The question is at which biaxial strain in the (0001) plane the density of ZrS2 (R-3m) comes to 3.724 g/cm³, within 0.006 g/cm³. It was answered by calculations with r2SCAN+D3(BJ) using the unnamed code. Runs are restricted to the settings -1, -0.5, 0, +0.5 and +1 %.

Initially, a value of 3.750 g/cm³ was obtained at 0 %. Because stretching a crystal usually lowers its density, a value that is too high indicates on which side the next setting should lie. Accordingly, +1 % was tried, with a result of 3.696 g/cm³. A straight line through the last two runs reaches the target at about +0.48 %. The nearest available setting, +0.5 %, gave 3.723 g/cm³. This result is within the tolerance, so the search was concluded.